# Finding the right shear modulus among crystals that contain yttrium

Our candidates are 11 crystals that contain yttrium. The goal is a shear modulus of 25.3 GPa, within 3.0 GPa. Each calculation uses PBE in the unnamed code and covers one crystal.

The table below lists the volume per atom for every candidate, taken from earlier calculations.

\begin{tabular}{lr}
\hline
candidate & volume per atom (Å³) \\
\hline
YCoO3 (cubic perovskite) & 10.41 \\
YHO (Fddd) & 14.23 \\
Y2Ga5In (I4/mmm) & 20.63 \\
Y2CN (R-3m) & 15.62 \\
YSc3Al2N6 (C2) & 11.32 \\
YIn3 (Cu3Au type) & 25.18 \\
YSc2N3 (C2/m) & 12.59 \\
YAlIn2 (P4/mmm) & 23.25 \\
Y2O3 (P-3m1) & 13.76 \\
Y2ScGaN4 (I4/mmm) & 13.08 \\
Y2AlN3 (Immm) & 12.90 \\
\hline
\end{tabular}

Among crystals that contain yttrium, a larger volume per atom mostly goes with a lower shear modulus, according to earlier results. That helps us pick the next candidate.

We start with Y2ScGaN4. The result is 107.3 GPa.

We are above the target. So we look for a larger volume per atom. YIn3, at 25.18 Å³, gives 25.4 GPa.

That is close enough to 25.3 GPa. This crystal is the one we wanted.